**Tuning the mean nearest-neighbour distance of InN (zinc blende) through the share of In replaced by Sc**

Using VASP 6.6.1 and PBEsol, we look for the share of In replaced by Sc at which the calculated mean nearest-neighbour distance of InN (zinc blende) equals 2.1007 Å, allowing a deviation of 0.0020 Å. For this task, the runs have been set up at 0, 25, 50, 75 and 100 % and at no other settings.

A first run at 75 % gives a value of 2.1034 Å.

The value lies above the target. Since one run does not show the direction, we try 25 % next, which gives 2.1185 Å.

Since the last step made things worse, we turn around and go to 100 %, obtaining 2.0993 Å.

This lies within the tolerance of the target, so the search ends here.

Interpolated between the runs, the setting for exactly 2.1007 Å comes out at around 91.5 %.